How the biaxial strain in the (100) plane controls the density of SnS (Cmcm)

The task is to find the biaxial strain in the (100) plane at which SnS (Cmcm) has a density of 5.48 g/cm³, to within 0.01 g/cm³, using calculations with PBEsol in Quantum ESPRESSO 7.5. The calculations in this exercise can only be run at the following settings: -1.5, -1, -0.5 and 0 %.

Our first run is at 0 %, and it comes out at 5.46 g/cm³. Our current result is too low, and we know that stretching a crystal usually lowers its density. This tells us which side of the range to search, and the next run, with −0.5 %, gives 5.49 g/cm³. This result is within the tolerance, which completes the search. Interpolated between the runs, the setting for exactly 5.48 g/cm³ comes out at around −0.333 %.